The question for this part of the work was which of 11 crystals of two elements reaches a minimum direct gap of 7.83 eV, within 0.30 eV. We answered it with HSE03 calculations in VASP 6.6.1, one candidate after another. The geometries entering these calculations come from an earlier relaxation with PBEsol.

The mean atomic mass of every candidate is already known and is listed in the table below.

```
candidate,mean atomic mass (u)
SnO2 (Pa-3),50.24
TiO2 (P4_2/nmc),26.62
SiO2 (P3_221),20.03
GeO2 (P3_221),34.88
AlF3 (R-3c),20.99
CO2 (P3_221),14.67
SiGe7 (P3m1),67.06
WO3 (P6/mmm),57.96
SnO2 (P3_221),50.24
SrF2 (fluorite),41.87
GaSb (zinc blende),95.74
```

Earlier results for crystals of two elements show that those with a higher mean atomic mass mostly have a smaller minimum direct gap, and this was used to guide the choice of candidates.

1. We began with WO3 and obtained a minimum direct gap of 2.07 eV.
2. Since the value lay below the target, the next candidate was CO2, which has a lower mean atomic mass of 14.67 u, and its calculation returned 8.33 eV.
3. A straight line through the last two results puts the target at a mean atomic mass of about 18.13 u. Of the remaining candidates, SiO2 comes nearest with 20.03 u, and it gave 7.74 eV.

That matches the target of 7.83 eV, and the search was complete.